**Crystals of space group Fd-3m screened for maximum zone-centre phonon frequency without LO shift**

We calculate the maximum zone-centre phonon frequency without LO shift of 13 crystals of space group Fd-3m one after the other with PBE in VASP, until a value lies within 30.0 cm⁻¹ of 1187.8 cm⁻¹. The table below lists the mean nearest-neighbour distance of every candidate, taken from earlier calculations.

| candidate | mean nearest-neighbour distance (Å) |
|---|---|
| PtS2 | 2.4014 |
| SnS2 | 2.6019 |
| LiZn | 2.6709 |
| LiAl | 2.7504 |
| Sc2Ti2O7 | 1.9992 |
| Zr3N4 | 2.1407 |
| Si3N4 | 1.8162 |
| SiO2 | 1.6154 |
| NaIn | 3.2306 |
| Hf3N4 | 2.1170 |
| Ca2Ta2O7 | 2.0693 |
| LiRhO2 | 2.1102 |
| HfS2 | 2.5544 |

The search draws on a trend seen earlier for crystals of space group Fd-3m: a larger mean nearest-neighbour distance mostly comes with a lower maximum zone-centre phonon frequency without LO shift.

First, SnS2 is calculated. Its maximum zone-centre phonon frequency without LO shift is 304.1 cm⁻¹.

To bring the value up, SiO2 is chosen for its smaller mean nearest-neighbour distance of 1.6154 Å. It yields 1177.0 cm⁻¹.

This crystal fits the requirement within the tolerance, which completes the search after two runs.